# Controlling the strain normal to the plane of Ba2TaAlO6 (P4/mmm) by biaxial strain in the (001) plane

Calculations with PBEsol in SIESTA serve to find the biaxial strain in the (001) plane that brings the strain normal to the plane of Ba2TaAlO6 (P4/mmm) to -0.8 %, to within 0.2 %. Calculations are available only at -2, -1, +1 and +2 %, so the answer must be chosen from these settings.

The first run, at -2 %, gives 1.9 %.

The value so far is too high. Since a crystal that is stretched in a plane usually gets thinner across it, the next run uses +1 %, which gives -0.8 %. The result is within the tolerance, which ends the search after two runs.